For MgZn2Te3 (Imm2), where does the band gap hit 1.46 eV, to within 0.01 eV, as we vary the biaxial strain in the (001) plane? We find out with PBEsol in the unnamed plane-wave code. We're limited here, because the only settings available for a run are 0, +1, +2 and +3 %.

Our opening run at 0 % yields 1.52 eV.
The first run lay at the limit of the available settings, and its value is too high. Of the settings left, +1 % is taken next. The result is 1.45 eV.
So we have hit the target of 1.46 eV within the tolerance, and it took two runs in total.
Between the runs, an interpolation puts the exact value of 1.46 eV at about +0.86 %.